# GaInN2 (P-4m2): reaching a target transverse strain by varying the strain along [100] under uniaxial stress

Target: a transverse strain of −0.53 % for GaInN2 (P-4m2), within 0.06 %. The strain along [100] under uniaxial stress is varied. Runs use PBEsol in VASP. Runs are available only at -2, -1, +1 and +2 %.

The search starts at −2 %. The result is 0.55 %.

So far the value is too high. The search moves to +1 % because a crystal that is stretched in one direction usually shrinks across it. Result: −0.28 %.

A linear estimate from the last two runs puts the target at about +1.9 %. The next run is at +2 %, the nearest setting. Result: −0.57 %.

This is within the tolerance. The search ends.